Progress on finding a wanted electron affinity among films with (100) faces that contain selenium

Our aim is a crystal with an electron affinity of 3.86 eV, within 0.04 eV, among 13 films with (100) faces that contain selenium. We calculate candidates one after the other with HSE06@PBE in GPAW. A relaxation with PBEsol provides the crystal structures for these calculations.

For each candidate, the band gap is already known from earlier calculations:

| candidate | crystal structure | film | band gap (eV) |
|---|---|---|---|
| Hf5Se2O8(100) | – | 12 Å, Se at the surface | 1.303 |
| CdPbSe2(100) | Pmn2_1 | 4.0 Å | 1.569 |
| CsRbSe(100) | P4/nmm | 5.7 Å | 2.324 |
| Te8Se(100) | C2 | 3.7 Å | 1.631 |
| Pb5TeSe4(100) | C2/m | 18.9 Å | 0.927 |
| Pb6SeS5(100) | C2/m | 12.6 Å | 1.442 |
| Pb3TeSeS(100) | I4mm | 8.7 Å | 1.160 |
| Zn2HgSeS2(100) | Imm2 | 7.9 Å | 2.554 |
| Mg3Se2S(100) | I-4m2 | 6.2 Å | 3.564 |
| Zn6Te5Se(100) | C2 | 19.1 Å | 2.317 |
| Zn2HgTe2Se(100) | Imm2 | 8.6 Å | 1.941 |
| BaSeS3(100) | P2_1/m | 21.7 Å | 1.882 |
| Sn2SeS(100) | Pmn2_1 | 4.1 Å | 1.399 |

Among films with (100) faces that contain selenium, a larger band gap mostly goes with a smaller electron affinity, according to earlier results. The search uses this to pick candidates. First we calculate Pb3TeSeS(100) and obtain 3.75 eV. We are below the target and move to a smaller band gap: Pb5TeSe4(100), at 0.927 eV, yields 3.83 eV. With this result the crystal matches 3.86 eV, and the search stops after two runs.